For ZnCd2Te3 (I-4m2), the biaxial strain in the (001) plane is to be found at which the density equals 5.59 g/cm³ within 0.01 g/cm³. Runs are made with PBE in GPAW. Runs are limited to the following settings: -3, -2, -1 and 0 %.

The initial run is carried out at 0 % and gives 5.54 g/cm³. The current value being too low, the next setting is taken on the side indicated by the fact that stretching a crystal usually lowers its density. At -2 %, 5.64 g/cm³ is found.

A straight line through the last two runs reaches the target at about -1.0 %. The nearest available setting, -1 %, gives 5.59 g/cm³. The target of 5.59 g/cm³ is thus reached within the tolerance, and the search ends here.

In the table below, each run is given in the order in which it was performed.

| strain (%) | density (g/cm³) |
|---|---|
| 0 | 5.54 |
| -2 | 5.64 |
| -1 | 5.59 |